**A search of crystals that contain oxygen for a given mean nearest-neighbour distance**

Which of 14 crystals that contain oxygen reaches a mean nearest-neighbour distance of 2.06 Å, within 0.02 Å? Candidates are calculated one after another with r2SCAN in VASP 6.6.1. Known mean atomic mass for all candidates is listed below.

\begin{tabular}{lrr}
\hline
candidate & structure & mean atomic mass (u) \\
\hline
KZr2AlO6 & Amm2 & 34.45 \\
Ba2Zr3SnO9 & P4/mmm & 54.07 \\
MgCd4O5 & R-3m & 55.39 \\
HfSiO4 & R-3m & 45.10 \\
V2O3 & R-3c & 29.98 \\
Ba2SnPbO6 & Fm-3m & 69.66 \\
Ca2WTeO8 & I-4 & 43.30 \\
AgPbBO4 & I-4 & 55.70 \\
Li2BiAsO6 & P4/m & 39.38 \\
ZrTi2Pb3O9 & P4/mmm & 63.50 \\
NbCrO4 & I-4m2 & 34.82 \\
WSiO4 & Pmmm & 45.99 \\
Cu2H3BrO3 & R-3m & 28.67 \\
SnO2 & C2/c & 50.24 \\
\hline
\end{tabular}

Among crystals that contain oxygen, a higher mean atomic mass has mostly gone with a larger mean nearest-neighbour distance in earlier results. The search uses this to choose candidates.

1. Candidate one, SnO2, yields 1.97 Å.
2. To raise the value, MgCd4O5 (mean atomic mass 55.39 u, so higher) is tried: 2.30 Å.
3. Estimating linearly, the target corresponds to a mean atomic mass of about 51.64 u. Ba2Zr3SnO9, at 54.07 u, is run next and gives 2.26 Å.

The search rule, applied to the data collected, narrows the required mean atomic mass to between 50.24 u and 54.07 u. None of the candidates still untested lies inside these limits. SnO2 came closest, with 1.97 Å. The search is therefore stopped without a crystal that meets the target of 2.06 Å.